At what share of Ti replaced by V does the mean nearest-neighbour distance of TiCr2 (cubic Laves) come to 2.540 Å, within 0.003 Å? I answered this with MACE-MPA-0 calculations in MACE. The calculations were limited to the settings 0, 37.5, 62.5, 75 and 100 %. Any answer therefore refers to one of these values rather than to a point in between.

I started at 100 %, which gives 2.507 Å. The first run used the setting at one end of the available range, and the value it gave was too low. This meant that only the settings on one side of it were left to try, so the next run used 75 %, which gave 2.512 Å. Moving in the same direction but further, to 62.5 %, gives 2.523 Å. A linear estimate based on the last two runs gives about 43 %. The nearest available setting is 37.5 %, and there the result is 2.541 Å. Since this is within the tolerance, the search stopped at this point, having taken four runs.